**Searching over the biaxial strain in the (001) plane for a wanted density of states near the Fermi level of HfCoWSi2 (I-4m2)**

Here we search for the biaxial strain in the (001) plane that gives HfCoWSi2 (I-4m2) a density of states near the Fermi level of 0.823 states/eV per atom, to within 0.009 states/eV per atom. The calculations are done with PBEsol, using VASP 6.6.1. It helps to know from the start that runs are possible only at -1.5, 0, +1.5 and +3 % and at no setting in between.

The first run, at 0 %, gives 0.872 states/eV per atom. The result is higher than we want, but one run cannot tell us the direction to take. We therefore make a second run at −1.5 %, which gives 0.818 states/eV per atom. Because this is within the tolerance, the search is finished after two runs. If we want exactly 0.823 states/eV per atom, interpolating between the runs gives a setting of about −1.36 %.